This search looks for the share of In replaced by Al that gives InN (zinc blende) a mean nearest-neighbour distance of 2.13 Å, within 0.03 Å. All runs use PBE in VASP. Runs can only be done at the following settings: 0, 25, 50, 75 and 100 %.

We start at 50 % and get 1.99 Å.

That is too low, and from one run we cannot tell which way to go, so the second run is at 100 %. It gives 1.91 Å.

That moved away from the target, so we switch to the other side and try 0 %. The result is 2.19 Å.

A straight line through the last two runs reaches the target at about 21 %. The nearest available setting is 25 %, which gives 2.03 Å.

This search finishes without a setting inside the tolerance. The closest result is 2.19 Å, from 0 %. The target of 2.13 Å falls between the results of the neighbouring settings 0 % and 25 %, and a straight-line estimate places it near 9 %.

Here are all the runs described above, in the order we did them:

| share replaced (%) | mean nearest-neighbour distance (Å) |
|---|---|
| 50 | 1.99 |
| 100 | 1.91 |
| 0 | 2.19 |
| 25 | 2.03 |